# Search for the pressure that sets the lattice parameter b of Zn3Pt3Sb2 (Pmm2)

For Zn3Pt3Sb2 (Pmm2), the pressure is sought at which the lattice parameter b equals 5.958 Å to within 0.010 Å. Each run uses PBEsol in VASP. Calculations are available only at 0, 2, 4 and 8 GPa.

A first calculation at 0 GPa gives 6.166 Å. The value so far is too high. Since pressure usually shortens the lattice parameters, the next setting is 2 GPa, which gives 6.100 Å. A linear estimate from the last two runs places the target near 6.3 GPa. The closest setting that can be run is 8 GPa, and it gives 5.964 Å. This run is within the tolerance, and the search concludes after three runs.